**Share of Zr replaced by Ti as a means of setting the density of ZrC (rock salt)**

Using UPET and PET-OMAD-S, a series of runs was performed on ZrC (rock salt) to locate the share of Zr replaced by Ti at which its density equals 6.768 g/cm³ within 0.090 g/cm³. The setting may take the values 0, 25, 50, 75 and 100 % and no others.

A first calculation at 50 % gives a value of 5.935 g/cm³. A second run at 100 % is needed to find the direction, since the value so far is too low. It returns 5.026 g/cm³. From a linear estimate based on the last two runs, about 4 % is expected to give the target. The calculation is therefore run at 0 % and returns 6.739 g/cm³. This result is close enough to the target, within the stated tolerance, and the search ends at this point.